Tuning the lattice parameter a of Nb3Sb (Pm-3n) by pressure

Exercise: at which pressure does the lattice parameter a of Nb3Sb (Pm-3n) reach 5.2130 Å, within 0.0040 Å? Calculations with WC in GPAW answer this. We may compute the crystal at 0, 3, 6 and 9 GPa and at no other setting.

Start at 0 GPa: the result is 5.2383 Å. With the value too high and given that pressure usually shortens the lattice parameters, the search moves to 6 GPa. Result: 5.1857 Å.

A straight line through the last two runs reaches the target at about 2.9 GPa. The nearest available setting is 3 GPa, which gives 5.2111 Å. This lies within the tolerance, so the search ends after three runs.

The runs are listed below in the order in which they were made.

```
pressure (GPa)	a (Å)
0	5.2383
6	5.1857
3	5.2111
```